To find the biaxial strain in the (11-20) plane giving AlInP2 (P3m1) a volume per atom of 23.621 Å³ (tolerance 0.060 Å³), a series of PET-MAD-S 1.6 calculations was run in UPET. Permitted settings for the runs: -2, -1, 0, +1 and +2 %.

A first calculation at 0 % yields 23.036 Å³. So far the value is too low. It is known that stretching a crystal usually gives it more volume. The next setting is therefore +1 %, which gives 23.345 Å³. A straight line through the last two runs reaches the target at about +1.9 %. The nearest available setting is +2 %, which gives 23.662 Å³. This is within the tolerance, and the search ends.

The table below gives the complete sequence of runs.

| strain (%) | volume per atom (Å³) |
|---|---|
| 0 | 23.036 |
| 1 | 23.345 |
| 2 | 23.662 |